### A worked search: matching a target maximum zone-centre phonon frequency without LO shift among crystals of three elements

Our question: among 13 crystals of three elements, which one has a maximum zone-centre phonon frequency without LO shift of 395.8 cm⁻¹, to within 30.0 cm⁻¹? Each candidate is calculated separately with r2SCAN in the unnamed code. Before we start, it helps to look at the volume per atom of each candidate, which is known from earlier calculations.

| candidate | structure | volume per atom (Å³) |
|---|---|---|
| Mn4Co3Pt | P4/mmm | 12.38 |
| ScAlO3 | R3c | 9.76 |
| ThGeS | I4/mmm | 22.51 |
| ScTaO4 | P2/c | 11.64 |
| Al2Ga3As5 | Imm2 | 22.81 |
| Al5In3N8 | Pm | 12.21 |
| Cu2AgIr | I-4m2 | 13.66 |
| VMoC | I-4m2 | 11.82 |
| Pb2SeS | P4/mmm | 28.16 |
| HfSi4Ge5 | I-4m2 | 22.70 |
| Na3CuBr4 | P-43m | 31.24 |
| TaNb2W | F-43m | 17.35 |
| RbAgSe | half-Heusler | 31.31 |

Earlier results tell us something helpful about crystals of three elements: those with a larger volume per atom mostly have a lower maximum zone-centre phonon frequency without LO shift. We let this guide the search.

We start with VMoC. The calculation gives 783.2 cm⁻¹.

The result is above the target. Following the rule of thumb, we move to a larger volume per atom and choose HfSi4Ge5 (22.70 Å³), which gives 395.9 cm⁻¹.

This lies within the tolerance, so the search ends with this crystal.